## Setting the pressure for a given volume per atom of In2Se2S (P3m1)

Sought is the pressure at which In2Se2S (P3m1) has a volume per atom of 22.578 Å³ (within 0.200 Å³). Calculations with PBE+D4 in CP2K are used for this. Runs may be carried out at 0, 1.5, 3 and 6 GPa, and at no other settings.

At 3 GPa, a value of 23.011 Å³ is found in the first run.

It is known that pressure lowers the volume per atom. With the current value too high, the search was therefore moved to 6 GPa, which gave 22.053 Å³.

A setting that meets the tolerance was not found. The results at 3 GPa and 6 GPa, which are neighbours among the available settings, lie on either side of 22.578 Å³, and the one at 3 GPa is closest, with 23.011 Å³. By linear interpolation, 22.578 Å³ would be reached at about 4.4 GPa.